## Which of the single layers has the ionisation energy we are after?

Among 12 single layers, we calculate the ionisation energy of one candidate at a time with r2SCAN+D3(BJ) in GPAW 26.7.0, looking for one within 0.100 eV of 6.304 eV. We can start from earlier results, which give the following values of band gap for the candidates.

| candidate | band gap (eV) |
|---|---|
| ZnCdBr2Cl2 | 4.23 |
| ZnPS3 | 2.72 |
| ZrMo2O8 | 3.67 |
| GaIn2Se3 | 2.16 |
| AuBr | 2.28 |
| CaMg2Cl6 | 6.21 |
| Al2GaTe3 | 2.01 |
| Bi2S2O | 1.11 |
| WSeS | 1.85 |
| AgSbP2Se6 | 1.62 |
| ScHO2 | 4.79 |
| Al2SeS | 2.35 |

Earlier results for single layers offer a useful guide: those with a larger band gap mostly have a higher ionisation energy as well.

First up is ZnCdBr2Cl2, and its ionisation energy is 7.572 eV.

The value lies above the target. A crystal with a smaller band gap should help, so ZnPS3 (2.72 eV) is next, giving 6.327 eV.

That matches the target of 6.304 eV, so this crystal is the one the search was after.